### Finding the biaxial strain in the (0001) plane that sets the band gap of K2NaCl3 (P-3m1)

Target: a band gap of 4.82 eV for K2NaCl3 (P-3m1), within 0.01 eV. Setting: biaxial strain in the (0001) plane. Method: PBE in Quantum ESPRESSO 7.5. Calculations are available only at -2.4, -1.2, 0, +1.2 and +2.4 %.

At 0 %, the result is 4.97 eV. The value lies above the target. A second run, at +1.2 %, gives 4.90 eV and shows the direction. Drawing a straight line through the last two results points to about +2.6 %. At the nearest setting, +2.4 %, the result is 4.82 eV. The target is reached within the tolerance. In total, three runs were made.

The following table gives every run in sequence.

\begin{tabular}{lr}
\hline
strain (\%) & band gap (eV) \\
\hline
0 & 4.97 \\
1.2 & 4.90 \\
2.4 & 4.82 \\
\hline
\end{tabular}